## Films that contain gallium: a search on surface energy

There are 12 films that contain gallium to choose from. We want one whose surface energy is 2.16 J/m², to within 0.06 J/m². The surface energy is calculated for each candidate in turn, with UPET 0.3.1 at the PET-OMAD-S+D3(BJ) level. For each candidate, the mean nearest-neighbour distance is known from earlier calculations. The table lists these values.

```
candidate,crystal structure,film,mean nearest-neighbour distance (Å)
GaAlP2(11-20),P3m1,7.6 Å,2.316
AlGa2As2P(11-20),P3m1,4.0 Å,2.353
AlGa5N6(10-10),P31m,4.8 Å,1.858
AlGaInP3(11-20),P3m1,4.0 Å,2.329
AlGa2Sb3(100),I-4m2,8.8 Å,2.629
Al2GaInN4(010),Cm,8.1 Å,1.887
Ga5AsP4(11-20),R3m,3.9 Å,2.300
Ga5As4P(11-20),R3m,7.9 Å,2.394
AlGa2As3(010),Imm2,18.1 Å,2.422
AlGaInAs3(010),Imm2,10.3 Å,2.465
Al2Ga4Sb3As3(010),Cm,6.3 Å,2.488
Ga2InN3(100),Cmc2_1,5.0 Å,1.902
```

For films that contain gallium, earlier results link mean nearest-neighbour distance and surface energy. As the mean nearest-neighbour distance rises, the surface energy usually falls. The choice follows that link. We start with AlGa2As3(010). The result is 0.92 J/m². Below target. The next choice is Al2GaInN4(010), with a smaller mean nearest-neighbour distance of 1.887 Å. Its result is 2.23 J/m². From a linear estimate, the target sits at a mean nearest-neighbour distance of about 1.916 Å. Ga2InN3(100) (1.902 Å) is the closest candidate left. We get 2.15 J/m². The result is close enough to the target. So this crystal is the one we wanted.